We next determine the biaxial strain in the (001) plane that gives TeO2 (P4_12_12) an extinction coefficient at 193 nm of 1.46, within 0.01, through a series of SCAN+rVV10 calculations in VASP. Runs are available at 0, +1, +2 and +3 % and at no other settings.

Our first calculation was done at 0 %. It yields 1.48. Because the first run was already at a limit of the range and came out too high, the remaining choices all fall on one side. +2 % was next in line and produced 1.41. Following a straight line through the two most recent runs, we expect the target around +0.6 %. At +1 %, the nearest available setting, we obtain 1.46. This meets the target of 1.46 within the tolerance, which concludes the search.